Calculations with optB88-vdW, performed in CP2K, are used to locate the pressure at which Sn2Pb3O7 (I4/mmm) has a volume per atom of 14.675 Å³, within 0.070 Å³. Calculations are available only at the following settings: 0, 5, 10 and 15 GPa.

A first calculation at 0 GPa yields 15.235 Å³.

It is well established that pressure lowers the volume per atom. As the current result was too high, the setting 5 GPa was the sensible next choice, and it returned 14.650 Å³.

This meets the target within the tolerance, and two runs were needed in all.